# Choice of pressure for a target density of TiNbW2C4 (Pmm2)

The aim is to find the pressure at which the density of TiNbW2C4 (Pmm2) reaches 11.4 g/cm³, within 0.1 g/cm³. Calculations with PBEsol in GPAW 26.7.0 are used. Calculations are available only at 0, 5, 10 and 15 GPa.

A first run at 0 GPa gives 10.9 g/cm³. The current value is too low, and pressure raises the density. The search therefore moves to 10 GPa, which yields 11.2 g/cm³.

A straight line through the last two runs reaches the target at about 16.7 GPa. The nearest available setting, 15 GPa, gives 11.4 g/cm³. This satisfies the target within tolerance, and the search ends.